Finding the thickness of a film with (001) faces at which TiO2 (I4_1/amd) reaches a target minimum direct gap

We look for the thickness of a film with (001) faces at which TiO2 (I4_1/amd) has a minimum direct gap of 1.88 eV. A difference of 0.02 eV is allowed. The runs use WC in SIESTA. We did not relax the structures again. They had been relaxed with PBEsol before. The choice is limited to 4.8, 7.2, 9.6 and 12 Å. A run at a setting in between is not possible.

We begin with 9.6 Å and obtain 1.78 eV. The value is too low. We do not yet know the direction, so a second run is made at 4.8 Å. The result is 2.12 eV. The runs at 4.8 Å and 9.6 Å bracket the target. The next run is at 7.2 Å, in between. The result is 1.87 eV. This meets the target. The search is over after three runs.